The aim is to find the biaxial strain in its plane that brings the band gap of WSe2 (single layer) to 1.43 eV, within 0.02 eV. Each run is a PBE calculation in ABINIT 10.8.3. For reference, the available settings are 0, +1, +2 and +3 %, and no others.

Starting at 0 %, the calculation gives 1.54 eV. A value above the target at the outermost setting leaves settings on one side only. The next, +2 %, yields 1.31 eV.

A linear estimate from the last two runs puts the target near +1.0 %. The closest setting that can be used is +1 %, and it gives 1.42 eV. With this, the target of 1.43 eV is reached within the tolerance, and no further runs are needed.